To see where the minimum direct gap of MgTiBi2O6 (R-3) comes to 2.913 eV within 0.005 eV, I varied the biaxial strain in the (0001) plane and calculated each case with r2SCAN in VASP. Before these calculations I had relaxed the crystal structures with PBEsol. The settings available to me are -3, -1.5, 0, +1.5 and +3 %, and nothing in between.

I began with -3 %, which gave 2.901 eV.

The value from my first run was too low, and that run had used the last setting available in that direction. That left one side only, so I tried 0 % and got 2.941 eV.

A linear estimate from the two latest runs gives about -2.1 %. The nearest available setting is -1.5 %, and there the result was 2.915 eV.

So -1.5 % is the answer, with 2.915 eV. I needed three runs to get there.